The task is to find the strain along [001] under uniaxial stress at which HfTiCN (P4/mmm) has a uniaxial stress of -9.886 GPa, within 1.000 GPa, using PBEsol calculations in the unnamed code. Not every setting is open to calculation. Runs can be carried out at -1.6, -0.8, +0.8 and +1.6 % only.

Starting at +1.6 %, the calculation gives 8.663 GPa. It is well established that more stretching needs more tensile stress. Given that the current value is too high, -0.8 % is the natural next choice, and it yields -4.998 GPa. Drawing a straight line through the last two results points to roughly -1.66 %. The closest setting on offer, -1.6 %, yields -10.481 GPa. With that, the target of -9.886 GPa is met within the tolerance after three runs.